Using PBE in VASP 6.6.1, I looked for the share of Si replaced by Ge that brings the formation energy of Si3C2 (Cm) to 0.7517 eV/atom, to within 0.0060 eV/atom. Keep in mind that we can run it at 0, 16.7, 66.7, 83.3 and 100 %, and at no other setting.

Starting at 83.3 %, the result was 0.7658 eV/atom. That is too high, and from one run alone it isn't clear which way to go, so the second run was at 16.7 %. It gave 0.5394 eV/atom.

Since the target falls between the results at 16.7 % and 83.3 %, I tried 66.7 %, which lies between them. The result was 0.7511 eV/atom. That meets the target within the tolerance, so there was no need to go further. In all, the search used three runs. Interpolating between the runs, exactly 0.7517 eV/atom would be reached at about 67.4 %.